The question here is the biaxial strain in the (001) plane at which the strain normal to the plane of Na2ZnSiO4 (Pc) comes to -2.6 %, within 0.3 %. It is answered by calculations with MACE-MPA-0 in MACE 0.3.16. Calculations can be done at -2.4, -1.2, +1.2 and +2.4 % and at no other setting.

Starting at -2.4 %, the result is 2.8 %. It is known that a crystal that is stretched in a plane usually gets thinner across it. With the current value too high, the search continues at -1.2 %, which yields 1.4 %. A straight line through the last two runs reaches the target at about +2.2 %. The nearest setting available is +2.4 %, which gives -2.5 %. The run at +2.4 % gives -2.5 %, which meets the target. The search took three runs.